### Which biaxial strain in the (001) plane gives Be2Si (antifluorite) the wanted volume per atom

This exercise finds the biaxial strain in the (001) plane giving Be2Si (antifluorite) a volume per atom of 12.246 Å³, within 0.004 Å³. All runs are SevenNet-l3i5 calculations in SevenNet. The choice of settings is limited to -1, -0.5, 0, +0.5 and +1 %.

Starting at -0.5 % gives 12.265 Å³.

So far the result is too high. We know that stretching a crystal usually gives it more volume. This points to -1 % as the next setting, which gives 12.248 Å³.

The result lies within the tolerance, and the target of 12.246 Å³ is met after two runs.